Question: at which share of Te replaced by Se does Te (P3_121) reach a lattice parameter c of 5.1992 Å, to within 0.0500 Å? The answer comes from PBE calculations run in the unnamed plane-wave code. The available runs cover 0, 33.3, 66.7, 83.3 and 100 %, and nothing in between or beyond.

At 33.3 %, the first result is 5.6680 Å. Too high so far. To see which way the value moves, we add a run at 66.7 %, which gives 5.3740 Å.

The last two points, joined by a straight line, hit the target at about 87 %. At 83.3 %, the nearest setting on offer, the result is 5.1991 Å. That result is within the tolerance, which ends the search.